The search covers 10 gallium vacancies in crystals that contain phosphorus. Sought: a defect formation energy of 3.6 eV within 0.1 eV, calculated with PBE in Quantum ESPRESSO 7.5, one candidate per run. Candidates and their maximum shift of a host atom from prior calculations:

| candidate | crystal structure | defect | max. shift of a host atom (Å) |
|---|---|---|---|
| GaInAsP | R3m | Ga vacancy, cell of 27 atoms | 0.285 |
| Al2GaAs2P | P3m1 | Ga vacancy, cell of 23 atoms | 0.171 |
| Ga2AsP | R3m | Ga vacancy (next to 1 As and 3 P), cell of 27 atoms | 0.271 |
| AlGa2As2P | I-4m2 | Ga vacancy, +2% biaxial strain in the (001) plane, cell of 29 atoms | 0.163 |
| GaInP2 | P-4m2 | Ga vacancy, cell of 31 atoms | 0.163 |
| Ga2PN | P3m1 | Ga vacancy (site 4 of 6), cell of 35 atoms | 0.441 |
| Ga3PO7 | R3m | Ga vacancy, cell of 32 atoms | 0.246 |
| Ga3SbAsP | P3m1 | Ga vacancy (next to 3 As and 1 Sb), cell of 23 atoms | 0.432 |
| Al2Ga3P5 | R3m | Ga vacancy (site 1 of 3), cell of 29 atoms | 0.166 |
| Al2Ga4PN5 | P3m1 | Ga vacancy (site 3 of 4), cell of 35 atoms | 0.467 |

The choice of candidate relies on earlier results for gallium vacancies in crystals that contain phosphorus, in which a larger maximum shift of a host atom mostly came with a lower defect formation energy. The first candidate, the Ga vacancy in Al2Ga4PN5, gives -0.7 eV. Since the value is below the target, the Ga vacancy in Ga3PO7 follows, with its smaller maximum shift of a host atom of 0.246 Å. It gives 9.5 eV. The result is too high. The next candidate is the Ga vacancy in Ga2PN, with a larger maximum shift of a host atom of 0.441 Å. It gives 2.5 eV. A linear estimate through the last two points gives a maximum shift of a host atom of about 0.410 Å. Candidate the Ga vacancy in Ga3SbAsP (0.432 Å) is nearest and gives 2.3 eV. The result for the Ga vacancy in Ga3SbAsP moved away from the target, against the rule of thumb. The maximum shift of a host atom is not all that counts. Being below the target, this result points to a crystal with a smaller maximum shift of a host atom. The Ga vacancy in GaInAsP, whose maximum shift of a host atom is 0.285 Å, gives 3.6 eV. The target was 3.6 eV, and this crystal meets it. Search stopped after five runs.